Films that contain cadmium: selection by maximum atomic spin moment

The search covers 11 films that contain cadmium, with the goal of a maximum atomic spin moment of 3.3 μB to within 0.1 μB. Candidates are calculated one by one with PBEsol as implemented in GPAW.

Earlier calculations give the density of states near the Fermi level of each candidate, as listed in the following table.

```
candidate       crystal structure                     film  DOS within 0.2 eV of the Fermi level (states/eV per atom)
CrCdSe2(11-20)                R3m                    8.3 Å                                                        0.2
CdCu2O3(001)                    –   7 Å, Cu at the surface                                                        0.8
MnCdSeS(11-20)                R3m                    7.6 Å                                                        0.2
Mn2CdSi(110)               P4/mmm                    3.9 Å                                                        0.8
Mn3Cd2S5(001)                   –  12 Å, Cd at the surface                                                        0.4
MnCdCoSi(110)                P4mm                    3.9 Å                                                        1.1
MnAlCdCu(110)                P4mm                    6.0 Å                                                        0.7
CrCdTe2(010)                  R3m                    6.7 Å                                                        0.4
CdCoTe2(11-20)                R3m                    6.4 Å                                                        1.0
MnCdTe2(11-20)              P-3m1                    6.2 Å                                                        0.4
Mn2CdO3(001)                    –   7 Å, Mn at the surface                                                        0.1
```

In earlier results for films that contain cadmium, those with a higher density of states near the Fermi level mostly had a smaller maximum atomic spin moment. The search relies on this trend when choosing candidates.

The first candidate is CdCoTe2(11-20), whose maximum atomic spin moment comes out as 1.8 μB.

The value falls short of the target. The next choice is MnAlCdCu(110), which has a lower density of states near the Fermi level of 0.7 states/eV per atom, and the calculation gives 3.3 μB.

This crystal meets the target of 3.3 μB within the tolerance, and the search ends after two runs.